## Locating the pressure that gives TeO3 (R-3c) a chosen lattice parameter a

Target: a lattice parameter a of 4.901 Å for TeO3 (R-3c), within 0.010 Å. The setting varied is pressure, and each run uses PBE+D3(BJ) in CP2K 2026.2. The choice of setting is confined to 0, 5, 10 and 15 GPa.

A first run at 15 GPa yields 4.764 Å. 5 GPa is chosen next because the value is too low and pressure usually shortens the lattice parameters. It gives 4.902 Å.

The result is close enough to the target, and no further runs are needed. Between the runs, exactly 4.901 Å corresponds to about 5.07 GPa by interpolation.